Which of 10 crystals of space group Cm that contain selenium has a minimum direct gap of 0.94 eV? A deviation of up to 0.04 eV is accepted. The minimum direct gap is computed with LDA in GPAW 26.7.0, for one crystal after another. For each candidate, the formation energy is already known from earlier calculations. The table shows these values.

| candidate | formation energy (eV/atom) |
|---|---|
| Cd6TeSe5 | -0.5036 |
| Cd4TeSe3 | -0.4842 |
| WMoSe3S | -0.7754 |
| Cd4Se3S | -0.5744 |
| Mg2ZnSeS2 | -1.2064 |
| Cd6TeSe2S3 | -0.5618 |
| Cd6Te3SeS2 | -0.4772 |
| LiPSe2 | -0.5310 |
| Bi5SbTe5Se4 | -0.2460 |
| LiAsSe2 | -0.5709 |

For crystals of space group Cm that contain selenium, earlier results show a trend. Where the formation energy is higher, the minimum direct gap is mostly smaller. The choice of candidates follows this trend.

1. The first calculation is for Cd6TeSe2S3. The minimum direct gap is 0.21 eV.
2. The result lies below the target. The search moves to a lower formation energy. The next candidate is WMoSe3S, with -0.7754 eV/atom. It yields 1.30 eV.
3. The value is too high. Cd4Se3S is calculated next, because its formation energy of -0.5744 eV/atom is higher. The result is 0.54 eV.

The search ends without a match. The results so far and the search rule place the wanted formation energy between -0.7754 eV/atom and -0.5744 eV/atom. None of the untried candidates has a value in that range. The closest result was for WMoSe3S, with 1.30 eV.